We search 9 films with (010) faces for one with an ionisation energy of 4.353 eV, within 0.090 eV, and calculate the ionisation energy with r2SCAN in GPAW for one candidate at a time.

The candidates and their band gaps, known from earlier calculations, appear in the table.

| candidate | crystal structure | film | band gap (eV) |
|---|---|---|---|
| In3SbP2(010) | Imm2 | 12.9 Å | 0.8 |
| Al2GaBi3(010) | Imm2 | 13.5 Å | 0.3 |
| CaF2(010) | Pmc2_1 | 16.7 Å | 6.5 |
| Ga3As2P(010) | Imm2 | 11.8 Å | 1.3 |
| NaHO(010) | P2_1/m | 6.8 Å | 3.3 |
| Ge2TeSe(010) | Cm | 4.0 Å | 1.1 |
| AlGaS3(010) | Cc | 9.6 Å | 2.4 |
| Y2O3(010) | Pccn | 6.1 Å | 3.2 |
| SiGe(010) | Cm | 7.9 Å, H-capped | 1.4 |

The search relies on earlier results for films with (010) faces, in which a larger band gap mostly comes with a higher ionisation energy.

The search begins with In3SbP2(010). Its ionisation energy is 4.788 eV.

To bring the value down, we take Al2GaBi3(010), a crystal with a smaller band gap of 0.3 eV. The result is 4.402 eV.

This is the crystal in question, and the search ends after two runs.